The strain along [100] under uniaxial stress required for a chosen mean nearest-neighbour distance in KCoF3 (P4/mmm)

We wish to determine the strain along [100] under uniaxial stress for which KCoF3 (P4/mmm) has a mean nearest-neighbour distance of 2.1659 Å, allowing a tolerance of 0.0010 Å. Each trial is a calculation with PBEsol, carried out in VASP 6.6.1. The search is restricted to the settings at which runs can be performed, namely -3, -2, -1 and 0 %.

At 0 %, the initial run gives 2.1733 Å. We know from physics that stretching a crystal usually moves its atoms apart. With the present value too high, the appropriate next setting is -2 %, and the calculation there gives 2.1600 Å. A straight line through the last two runs reaches the target at about -1.1 %. The nearest available setting is -1 %, which gives 2.1665 Å. This value is close enough to 2.1659 Å, and the search is complete after three runs.